Using GFN1-xTB in tblite 0.8.0, I search for the strain along [1-100] under uniaxial stress that gives Ga3InP4 (R3m) a uniaxial stress of -1.1 GPa, with a tolerance of 0.2 GPa. The available settings are -2.4, -1.2, +1.2 and +2.4 %. I cannot run the calculation at any other value.

The first run, at +1.2 %, gives 1.1 GPa. At this point the result was too high. It is known that more stretching needs more tensile stress, so the next run used -1.2 % and gave -1.2 GPa. With that, the target is met and no further runs are needed.